The minimum direct gap of TiO2 (Pbcn) as a function of strain along [001] under uniaxial stress: locating a target value

This protocol describes a search for the strain along [001] under uniaxial stress at which the minimum direct gap of TiO2 (Pbcn) equals 2.62 eV within 0.01 eV. All runs use LDA in VASP. No settings other than -0.5, 0, +0.5 and +1 % can be used for a run.

Run 1 is made at 0 %. Result: 2.65 eV. Too high. To learn the direction, we make a second run at +1 %, which yields 2.58 eV. A straight line through the last two runs reaches the target at about +0.43 %. The nearest available setting is +0.5 %, which gives 2.62 eV. Since this value is within the tolerance, we stop here, after three runs.